The question is at which biaxial strain in the (010) plane the strain normal to the plane of W3MoSe8 (Imm2) comes to 0.219 %, within 0.040 %. It was answered by calculations with GFN1-xTB using tblite. Results can be obtained at -1.6, -0.8, +0.8 and +1.6 %, and at no other settings.

At +0.8 %, the first calculation yielded -0.230 %. The result up to this point was too low. This, together with the fact that a crystal that is stretched in a plane usually gets thinner across it, led to -1.6 % being calculated next, and 0.428 % was obtained. By a linear estimate, the target is reached at about -0.84 %. The run at the nearest setting, -0.8 %, yielded 0.197 %. This lies within the tolerance, and the search was ended after three runs.